## Setting the thickness of a film with (001) faces to reach a chosen density of states near the Fermi level in Pt2Mo (Immm)

The aim is to find the thickness of a film with (001) faces that gives Pt2Mo (Immm) a density of states near the Fermi level of 0.826 states/eV per atom, to within 0.020 states/eV per atom. We run calculations with r2SCAN in VASP to find it. Only the following settings are possible for the runs: 4.1, 8.3, 12.4 and 16.5 Å.

We start at 8.3 Å. The result is 0.875 states/eV per atom. That is too high. To find out which way to go, we make a second run at 12.4 Å. The result is 0.828 states/eV per atom. That is close enough to the target of 0.826 states/eV per atom. The search stops here.